This memo tracks a search: for YOs2 (P6_3/mmc), what biaxial strain in the (0001) plane brings the density to 14.43 g/cm³ within 0.02 g/cm³? Each run uses PBEsol in VASP. We can run the calculations at 0, +1.2, +2.4 and +3.6 % and at no other settings.

Starting point: 0 %, which gives 14.82 g/cm³. So far the result is too high. We know that stretching a crystal usually lowers its density, so that points to +2.4 % as the next setting. It gives 14.59 g/cm³. From the last two runs, a linear estimate lands at about +4.1 %. The closest setting we can use is +3.6 %. Result: 14.43 g/cm³. Close enough to the target of 14.43 g/cm³, so we are done after three runs.